Finding the biaxial strain in the (0001) plane that gives ZnSnO3 (R-3) a prescribed volume per atom

The question to be answered is at which biaxial strain in the (0001) plane the volume per atom of ZnSnO3 (R-3) reaches 11.55 Å³, within 0.01 Å³. It is answered by calculations with PBEsol in VASP. The settings at which a calculation may be performed are restricted to 0, +0.5, +1 and +1.5 %.

The search is begun at 0 %, where 11.45 Å³ is found. It is known that stretching a crystal usually gives it more volume. With the current value too low, the setting is therefore moved to +0.5 %, and 11.51 Å³ is obtained. The linear estimate from the last two runs is about +0.83 %. Since +1 % is the nearest available setting, it is chosen, and it gives 11.58 Å³. Between +0.5 % and +1 %, which are neighbours among the available settings, the result passes through 11.55 Å³. Neither value is within the tolerance, however. The setting +1 % comes closest, giving 11.58 Å³. If a straight line is drawn between the two results, the target is met at about +0.79 %.